Search among crystals that contain tin for a target shear modulus

Target: a shear modulus of 105 GPa (within 4 GPa) among 12 crystals that contain tin. Candidates are calculated one at a time with r2SCAN+D3(BJ) using VASP.

Earlier calculations give the volume per atom of each candidate, listed below.

```
candidate                  volume per atom (Å³)
BaSnO3 (cubic perovskite)                  14.1
BaCaSn2O6 (Fm-3m)                          13.5
CdSnAs2 (R-3m)                             22.4
SnTe2 (R-3m)                               31.9
SnCl4 (P-43m)                              30.0
SnS2 (R-3m)                                23.0
HfSnS4 (P3m1)                              22.7
SnSe2 (R-3m)                               26.3
SnSeS (P3m1)                               24.5
MgSnAs2 (I-42d)                            27.2
AlSnPS (P3m1)                              24.3
CdSnAs2 (P-4m2)                            27.9
```

Among crystals that contain tin, a larger volume per atom has mostly gone with a lower shear modulus in earlier results. The choice of the next candidate relies on this, within crystals that contain tin only.

SnS2 comes first and gives 23 GPa. The result falls short of the target. Next is BaCaSn2O6, whose volume per atom is smaller at 13.5 Å³, and it gives 103 GPa. The search stops here, since this crystal meets the target. Total: two runs.